The question here is at which strain along [010] under uniaxial stress the mean nearest-neighbour distance of CoNi2Cu (P2/m) reaches 2.404 Å, within 0.003 Å. Calculations with PBEsol in VASP 6.6.1 answer it. Since the calculations can only be done at -2.4, -1.6, -0.8 and 0 %, the question really comes down to which of these settings gets closest.

At 0 %, the starting point, the result is 2.442 Å.
The current result is too high, and stretching a crystal usually moves its atoms apart. Putting those two together, the next setting to try was -1.6 %. It gave 2.403 Å.
That is close enough to 2.404 Å, so no further runs were needed.
Exactly 2.404 Å would lie at about -1.559 %, judging by interpolation between the runs.